Finding the biaxial strain in the (110) plane that gives GeSe2 (I-42d) a chosen density

This part searches for a value of the biaxial strain in the (110) plane that brings the density of GeSe2 (I-42d) to 4.821 g/cm³. Results within 0.010 g/cm³ count as a match. The method is PBEsol, and the program is the unnamed code. We were limited to runs at -3, -1.5, 0, +1.5 and +3 %.

I started at 0 %. This gives 4.756 g/cm³.

So far the result is too low. Since stretching a crystal usually lowers its density, the next setting should be -3 %. The run with -3 % gives 4.881 g/cm³.

Following a straight line through the last two points, the target lies near -1.6 %. The next run is therefore at -1.5 %. It gives 4.819 g/cm³.

This is within the tolerance. The search is complete.

All runs are collected in the following table. They appear in the order in which they were done.

| strain (%) | density (g/cm³) |
|---|---|
| 0 | 4.756 |
| -3 | 4.881 |
| -1.5 | 4.819 |